The question in this section is which of 10 crystals of space group P3m1 that contain hydrogen has a density of 6.23 g/cm³, to within 0.20 g/cm³. The density was calculated one candidate at a time with PBE in the unnamed code. The table below gives the mean atomic mass of every candidate, which was known beforehand.

| candidate | mean atomic mass (u) |
|---|---|
| CoH4 | 12.59 |
| BaMg3H4 | 26.78 |
| KH5 | 7.36 |
| ZrH5 | 16.04 |
| Hf4H3 | 102.43 |
| Zr3H | 68.67 |
| Al8H | 24.10 |
| Li2AlH5 | 5.74 |
| Sn2H3Br | 53.39 |
| CaAlSiH | 24.04 |

Previous results indicate that, for crystals of space group P3m1 that contain hydrogen, those with a higher mean atomic mass tend to have a higher density as well. I used this to select the candidates.

1. The first candidate is Hf4H3, and its density comes out as 12.17 g/cm³.
2. Since the result is too high, I moved to Sn2H3Br, whose mean atomic mass is lower at 53.39 u, and this gives 2.81 g/cm³.
3. A linear estimate based on the last two results suggests a mean atomic mass of about 71.31 u. Of the remaining crystals, Zr3H (68.67 u) lies nearest to this, and its result is 6.34 g/cm³.

As this falls within the tolerance, this crystal is the one sought, and no further crystals were examined.